# Setting the density of Sc4InN5 (R-3m) through adjustment of the strain along [11-20] under uniaxial stress

This section determines, by PET-MAD-S 1.6 calculations in UPET, the strain along [11-20] under uniaxial stress that brings the density of Sc4InN5 (R-3m) to 5.264 g/cm³ with a tolerance of 0.005 g/cm³. Only the settings -1.5, -0.75, 0, +0.75 and +1.5 % are available for these runs.

Run one is made at +1.5 % and gives 5.212 g/cm³.

It is known that stretching a crystal usually lowers its density. With the present value too low, the search therefore moves to 0 %, which returns 5.261 g/cm³. With this the target of 5.264 g/cm³ is met to within tolerance, and no further runs are needed.